To identify, among 11 crystals of space group R-3m, a crystal with a density of 6.9 g/cm³ to within 0.4 g/cm³, PET-OMat-S calculations in UPET are carried out for one candidate after another. The mean atomic mass is already known for every candidate and is listed in the following table.

\begin{tabular}{lr}
\hline
candidate & mean atomic mass (u) \\
\hline
CoCuSi4 & 39.1 \\
Ag2PSe & 81.4 \\
Nb3Sb2 & 104.4 \\
AlGaCu & 53.4 \\
V3BiSb & 96.7 \\
Hf2HC & 92.5 \\
TiS & 40.0 \\
ScAgO2 & 46.2 \\
AlNi2PtIr4 & 138.5 \\
K3Au3Sb2 & 119.0 \\
TaRu3 & 121.0 \\
\hline
\end{tabular}

Earlier results for crystals of space group R-3m show that those with a higher mean atomic mass mostly have a higher density, and this guides the choice of candidate.

The first candidate is TiS, whose density comes out at 4.3 g/cm³.

To raise the result, a candidate with a higher mean atomic mass is needed, and ScAgO2 (46.2 u) is calculated next, giving 5.4 g/cm³.

Of the candidates not yet calculated, AlGaCu, with a mean atomic mass of 53.4 u, lies nearest to the linear estimate of 54.7 u. It gives 5.5 g/cm³.

Being too low, the result points towards a higher mean atomic mass. The choice falls on Ag2PSe (81.4 u), which gives 7.0 g/cm³.

This crystal therefore meets the requirement, and the search is complete.